## Share of Ta replaced by Nb as a handle on the density of TaS2 (P6_3/mmc)

In this exercise, the share of Ta replaced by Nb is varied until the density of TaS2 (P6_3/mmc) lies within 0.100 g/cm³ of 5.218 g/cm³. The density is calculated with rev-vdW-DF2 in VASP. Keep in mind that calculations are possible at 0, 25, 50, 75 and 100 % only.

The search begins at 0 %, which gives 7.116 g/cm³. Since the starting setting was an extreme one and its result came out too high, the search can only move in one direction. Trying 25 % gives 6.488 g/cm³. From a linear estimate based on the last two runs, the target lies near 76 %. The closest setting we can use is 75 %, giving 5.243 g/cm³. The target of 5.218 g/cm³ is now met within the tolerance, and the search is complete.